For Ba2SnO4 (I4/mmm), the pressure is sought that brings the minimum direct gap to 5.83 eV, within 0.02 eV, using PBE0@PBE calculations in GPAW 26.7.0. All calculations use structures previously relaxed with PBEsol. Calculations are available only at 0, 1.5, 3 and 4.5 GPa.

The first run, at 0 GPa, gives 5.49 eV. Since the first run sat at the edge of the available settings and fell short of the target, the search can move in one direction only. 3 GPa comes next and yields 5.73 eV.

A straight line through the last two runs reaches the target at about 4.2 GPa. The nearest available setting, 4.5 GPa, gives 5.84 eV. This matches the target within the tolerance. The search ends here, after three runs.